## Target minimum direct gap of Li4AlGa3O8 (P1) and the corresponding biaxial strain in the (001) plane

This memo sets out a search for the biaxial strain in the (001) plane giving Li4AlGa3O8 (P1) a minimum direct gap of 3.47 eV within 0.01 eV, using PBEsol calculations in CP2K 2026.2. All structures were first relaxed at the r2SCAN level. Runs are limited to -2.4, -1.2, 0, +1.2 and +2.4 %, and no intermediate settings are available.

A first calculation at 0 % yields 3.58 eV. The result exceeds the target, but one run cannot show the trend. A second run at −1.2 % gives 3.60 eV. Wrong direction: the next run was therefore at +2.4 %, on the opposite side, and gives 3.46 eV. The result is within tolerance of the target of 3.47 eV, and the search closes here.